### Screening films with (10-10) faces for a target electron affinity

Among 9 films with (10-10) faces, one is wanted with an electron affinity of 3.61 eV, give or take 0.09 eV. The electron affinity comes from HSEsol calculations in VASP, run for one candidate at a time. The crystal structures were relaxed with PBEsol before these calculations. The table below lists the band gap of each candidate, taken from earlier calculations.

| candidate | crystal structure | film | band gap (eV) |
|---|---|---|---|
| In3Sb2P(10-10) | – | 12 Å, P at the surface | 0.946 |
| Si(10-10) | P6_3/mmc | 16.6 Å, H-capped | 1.212 |
| ZnSe(10-10) | wurtzite | 6.9 Å | 2.884 |
| SnC(10-10) | P6_3mc | 9.2 Å, H-capped | 2.710 |
| InSb(10-10) | – | 12 Å, Sb at the surface | 1.158 |
| C(10-10) | P6_3/mmc | 8.7 Å, H-capped | 2.884 |
| InN(10-10) | wurtzite | 9.2 Å | 1.012 |
| In3Sb2As(10-10) | – | 12 Å, As at the surface | 1.071 |
| ZnO(10-10) | wurtzite | 11.2 Å | 2.420 |

Among films with (10-10) faces, a larger band gap has mostly gone with a smaller electron affinity in earlier results. That is a useful guide for picking the next candidate.

The first candidate is In3Sb2P(10-10), and its electron affinity comes out as 4.39 eV.

To bring the value down, a crystal with a larger band gap is needed. Si(10-10), with a band gap of 1.212 eV, gives 3.66 eV.

That is close enough to 3.61 eV, which makes this the crystal the search was after.